For NbW2Mo2 (Fmmm), the biaxial strain in the (100) plane giving a mean nearest-neighbour distance of 2.724 Å, within 0.002 Å, was sought. The runs used PBEsol in VASP 6.6.1. Runs were available for -1, 0, +1 and +2 %, and only for these.

Starting at 0 %, the calculation returned 2.713 Å. +1 % was run next and gave 2.723 Å. It lay on the side indicated by physics, since stretching a crystal usually moves its atoms apart and the value so far had been too low. The target was reached at +1 %, with 2.723 Å. The search took two runs.